We seek the biaxial strain in the (0001) plane at which the minimum optical phonon frequency of CaCN2 (R-3m) comes to 242.98 cm⁻¹, within 0.50 cm⁻¹. Each run is a calculation with PBEsol in VASP 6.6.1. Calculations can be run only at the settings -0.75, 0, +0.75 and +1.5 %.

The first run, at 0 %, gives 249.38 cm⁻¹. The value exceeds the target. To learn the direction, we try +0.75 %, which gives 246.15 cm⁻¹. A linear estimate from the last two runs puts the target near +1.49 %. We run at +1.5 %, the closest available setting, and obtain 242.92 cm⁻¹. With this result the target is met within the tolerance. In total the search took three runs.